Calculations with PBEsol in the unnamed plane-wave code were run to find the biaxial strain in the (111) plane that brings the Fermi velocity of ReO3 (ReO3 type) to 8.86 ×10⁵ m/s, within 0.01 ×10⁵ m/s. Only the following settings are available for the runs: -3, -2, -1 and 0 %.

The first run, at 0 %, gives 8.79 ×10⁵ m/s.

A value that is too low, from a first run at an extreme setting, leaves settings on one side only. Next in line was -1 %, which gave 8.86 ×10⁵ m/s.

That is close enough to 8.86 ×10⁵ m/s, so the search stops after two runs.